Calculations with PBEsol in the unnamed plane-wave code are used to find the biaxial strain in the (001) plane at which the strain normal to the plane of ZnIn2Se4 (I-4) matches 1.004 %, with a tolerance of 0.200 %. Runs were possible at -2, -1, +1 and +2 % only, and the discussion below is confined to these settings.

The search begins at +2 %, where the result is -2.098 %. At +1 %, the calculation gives -1.035 %. This setting was selected because the preceding value was too low and because a crystal that is stretched in a plane usually gets thinner across it. From the last two runs, a linear estimate gives about -0.9 %. Of the available settings, -1 % lies closest, and it yields 1.018 %. The target is reached at -1 %, with a value of 1.018 %, after three runs.